The aim was to find which of 14 crystals that contain phosphorus had a density of 6.220 g/cm³, within 0.200 g/cm³. The density was calculated for one candidate at a time with rev-vdW-DF2 in Quantum ESPRESSO 7.5.

Each candidate's mean atomic mass was available in advance and is tabulated here.

| candidate | mean atomic mass (u) |
|---|---|
| GaP (P-6m2) | 50.35 |
| B4PN3 (P-6m2) | 14.53 |
| NbIn3P2Cl2 (Fmm2) | 71.28 |
| Ge2PBr (Pmn2_1) | 64.03 |
| Fe2AsPSe6 (Cm) | 69.14 |
| SnP (R3m) | 74.84 |
| CdSnP2S6 (R3) | 48.54 |
| W4PBr (P4mm) | 141.04 |
| PI5 (P4/nmm) | 110.91 |
| YTaP2Cl2 (P-6m2) | 67.12 |
| Ga2PCl (P-6m2) | 51.47 |
| B3PN2 (P-6m2) | 15.24 |
| B3PN2 (R32) | 15.24 |
| P2S3 (P2_1/c) | 31.63 |

The search drew on earlier results for crystals that contain phosphorus, in which a higher mean atomic mass mostly coincided with a higher density.

The first calculation, for P2S3, returned 2.391 g/cm³.

Since the value fell short of the target, SnP was chosen for its higher mean atomic mass of 74.84 u. Its result was 4.696 g/cm³.

The last two results, joined by a straight line, pointed to a mean atomic mass of about 103.41 u. Among the remaining crystals, PI5 was closest at 110.91 u, giving 4.766 g/cm³.

Too low. A higher mean atomic mass was sought, and W4PBr, at 141.04 u, gave 13.294 g/cm³.

After four runs, no crystal was found. The results and the search rule placed the mean atomic mass of the wanted crystal between 110.91 u and 141.04 u, and none of the remaining candidates lay in that interval. The nearest value came from PI5, with 4.766 g/cm³.